### The biaxial strain in the (0001) plane that gives MoS2 (P6_3/mmc) a chosen minimum direct gap

The target is a minimum direct gap of 1.569 eV for MoS2 (P6_3/mmc), within 0.020 eV. The setting to vary is biaxial strain in the (0001) plane. Each run uses PBE+D3(BJ) in GPAW 26.7.0. The settings at which a calculation may be performed are restricted to 0, +1.2, +2.4 and +3.6 %.

A first calculation at 0 % gives 1.686 eV. An end setting was tried first, and the value was too high. The remaining settings all lie on one side of it. Next comes +2.4 %, which gives 1.440 eV. A linear estimate puts the target near +1.1 %. The nearest setting available is +1.2 %. There the result is 1.558 eV. This is within the tolerance. The search ends here.